### Adjusting the share of Zr replaced by Hf to set the lattice parameter a of ZrZnO3 (R3c)

We seek the share of Zr replaced by Hf at which ZrZnO3 (R3c) has a lattice parameter a of 5.381 Å, to within 0.002 Å, and determine it with SevenNet-l3i5 calculations in SevenNet. Calculations are available only at the following settings: 0, 25, 50, 75 and 100 %.

The first run, at 100 %, gives 5.343 Å. The first run used a setting at one end of the available range, and its value came out too low. Only the settings on one side of it therefore remain, and the next is 75 %, which gives 5.352 Å.

We moved the right way, though not far enough, and so continue to 50 %, which yields 5.362 Å. By a linear estimate from the two latest runs the target lies at about 2 %, so the next run is made at 0 %, the nearest setting available. It gives 5.382 Å. This lies within the tolerance of the target, so the search ends after four runs.